The task is to find the share of S replaced by Te that brings the longitudinal speed of sound of PbS (rock salt) to 3.329 km/s, within 0.020 km/s. Each run is a PET-OMat-S calculation in UPET 0.3.1. Runs are available only at 0, 25, 50, 75 and 100 %.

At 75 %, the first run yields 3.021 km/s.

This value is too low. One run does not show which way to go. So a second run is made at 25 %, and it gives 3.263 km/s.

Fitting a straight line to the last two runs gives about 11 %. So the next run is at 0 %. It gives 3.385 km/s.

0 % and 25 % are neighbouring settings. The target of 3.329 km/s lies between their results. Neither result is within the tolerance. The closest run is 0 %, at 3.385 km/s. A straight line between the two results reaches the target at about 11 %.